Screening crystals of four elements for a target value of the Young's modulus

From 11 crystals of four elements, a crystal is to be identified whose Young's modulus is 51.29 GPa, within 6.00 GPa. The Young's modulus is obtained one candidate at a time from SevenNet-0 calculations in SevenNet 0.13.0. Earlier calculations give the following values of mean nearest-neighbour distance for the candidates.

| candidate | structure | mean nearest-neighbour distance (Å) |
|---|---|---|
| In6Co2CuAu3 | P2/m | 2.743 |
| BiSb3Te4Se2 | Pm | 2.935 |
| ZnCd2TeSe2 | Imm2 | 2.639 |
| Na3Ti2CoO6 | C2/m | 2.102 |
| ZnInNiSn | P3m1 | 2.587 |
| BaZr2SnO6 | Pmm2 | 2.172 |
| CoPtSiGe | Pmn2_1 | 2.365 |
| BaSrZr2O6 | Pmm2 | 2.244 |
| Al6SbAsP4 | Cm | 2.402 |
| CoNi2Pt2Si4 | P3m1 | 2.307 |
| ZrHfSnO6 | P3m1 | 2.205 |

The choice is guided by earlier results for crystals of four elements: where the mean nearest-neighbour distance is larger, the Young's modulus mostly takes a smaller value.

The first candidate is BaSrZr2O6, whose Young's modulus comes out as 191.11 GPa.

Since the value is too high, a candidate with a larger mean nearest-neighbour distance is chosen, namely In6Co2CuAu3 (2.743 Å). The calculation gives 48.10 GPa.

As this agrees with the target value of 51.29 GPa within the tolerance, this crystal is the one sought.